We seek the pressure at which Si3Ge2SnC2 (Amm2) has a lattice parameter a of 3.681 Å (tolerance 0.002 Å). The lattice parameter a is calculated with PET-OMAD-S, using UPET 0.3.1. Only 0, 1.5, 3 and 6 GPa may be used as settings for the runs.

At 0 GPa the result is 3.730 Å.

The current result is too high. Given that pressure usually shortens the lattice parameters, 1.5 GPa is the sensible next choice, and it yields 3.717 Å.

Linearly, the target would lie at about 5.7 GPa. The closest setting available is 6 GPa. It gives 3.682 Å.

That is close enough to the target, so we stop here.